For HgTe (wurtzite), which thickness of a film with (10-10) faces gives an ionisation energy of 4.855 eV, within 0.009 eV? Each run is a PBEsol calculation in GPAW 26.7.0. Runs can be made only at 4, 8, 12 and 16 Å. Settings in between cannot be run.

At 12 Å, the first run gives 4.872 eV. The result exceeds the target. To find the direction, a second run is made at 4 Å. Result: 5.034 eV. The step went the wrong way. At 16 Å, on the opposite side, the value is 4.849 eV. The result is close enough to the target 4.855 eV. No further run is needed.